Volume per atom as a means of fixing the pressure of VH2 (fluorite)

Target: a pressure of -9.4 GPa ± 1.0 GPa for VH2 (fluorite). Parameter varied: volume per atom. Method: r2SCAN, the unnamed code. The available settings are limited to 5.936, 6.119, 6.486 and 6.731 Å³, and each run uses one of these.

Starting at 6.119 Å³, the calculation yields 0.0 GPa. The current result is too high. It is known that a smaller volume means a higher pressure, so the search moves to 6.486 Å³, where the value is -9.6 GPa.

The result agrees with the target of -9.4 GPa to within the tolerance, so the search is complete after two runs. Interpolated between neighbouring runs, exactly -9.4 GPa falls at about 6.478 Å³.